**KLaC2O6 (Pmn2_1): volume per atom against share of C replaced by Si**

Task: find the share of C replaced by Si at which the volume per atom of KLaC2O6 (Pmn2_1) reaches 13.874 Å³, within 0.100 Å³. Calculations with PBEsol in VASP. Runs are available only at 0, 25, 50, 75 and 100 %.

At 100 %: 15.613 Å³.

Result of the first run is above the target. That run already sat at the limit of the range, so the search can only move one way. 50 % gives 14.722 Å³.

From a linear fit to the last two runs, target near 2 %. Closest setting 0 % gives 13.565 Å³.

A line through the last two results gives about 13 %. Nearest setting is 25 %, result 13.900 Å³.

This is within the tolerance around the target of 13.874 Å³, so the search ends here after four runs.